We have 9 crystals of two elements, and we want to find one with a maximum atomic spin moment of 2.529 μB, within 0.060 μB. The maximum atomic spin moment is calculated with PBE in GPAW 26.7.0, one candidate at a time. The table below lists the density of states near the Fermi level of each candidate, known from earlier calculations.

| candidate | DOS within 0.2 eV of the Fermi level (states/eV per atom) |
|---|---|
| CoCu (CsCl type) | 0.94 |
| FeCo7 (Cmm2) | 0.86 |
| Ni3Pd (I4/mmm) | 1.66 |
| Mn2As (P4/nmm) | 0.52 |
| ScCo2 (cubic Laves) | 1.12 |
| Co3Ru (Cmc2_1) | 1.26 |
| FeSn (P6/mmm) | 0.80 |
| Co2Cu (P2/m) | 1.12 |
| AlFe3 (Fm-3m) | 0.90 |

When we choose among the candidates, a pattern from earlier results helps. In crystals of two elements, those with a higher density of states near the Fermi level mostly have a smaller maximum atomic spin moment.

First we take Ni3Pd, for which the maximum atomic spin moment is 0.771 μB.

Since the value is too low, a crystal with a lower density of states near the Fermi level is chosen next. This is AlFe3, with 0.90 states/eV per atom, and it gives 2.393 μB.

If we draw a straight line through the last two results, it reaches the target at a density of states near the Fermi level of roughly 0.84 states/eV per atom. The closest remaining candidate is FeCo7 (0.86 states/eV per atom), which gives 2.557 μB.

That is within the tolerance, which means we have found the crystal we wanted.